### Worked example: searching crystals that contain strontium for a target formation energy

Our goal is a crystal with a formation energy of -0.5448 eV/atom, allowing 0.1000 eV/atom either way. There are 11 crystals that contain strontium to choose from, and each calculation, done with r2SCAN in VASP, covers one of them. The table below lists the mean nearest-neighbour distance of each candidate, known from earlier calculations.

| candidate | mean nearest-neighbour distance (Å) |
|---|---|
| SrCaN (P2/c) | 2.47 |
| Sr3SiO (Pm-3m) | 2.73 |
| SrCd2Bi2 (P-3m1) | 3.07 |
| Sr2TaInO6 (P2_1/c) | 2.11 |
| Sr2TaAlO6 (Fm-3m) | 2.09 |
| SrAs2S6 (P-31m) | 2.43 |
| SrCd2As2 (P-3m1) | 2.82 |
| SrTiGa2O6 (R32) | 1.93 |
| SrMnPb2 (I4/mmm) | 3.11 |
| Sr2TiMoO6 (Fm-3m) | 2.13 |
| SrHfO3 (cubic perovskite) | 2.22 |

Earlier results for crystals that contain strontium show that those with a larger mean nearest-neighbour distance mostly have a higher formation energy. We use this to guide the choice.

Starting with SrHfO3, we get -3.7192 eV/atom. This is too low, so a crystal with a larger mean nearest-neighbour distance is chosen next: SrMnPb2, with a mean nearest-neighbour distance of 3.11 Å. It gives -0.2657 eV/atom. A straight line through the last two results puts the target at a mean nearest-neighbour distance of about 3.04 Å. Of the remaining candidates, SrCd2Bi2 comes nearest (3.07 Å), and it gives -0.4980 eV/atom. That matches the target of -0.5448 eV/atom, so the search ends with this crystal.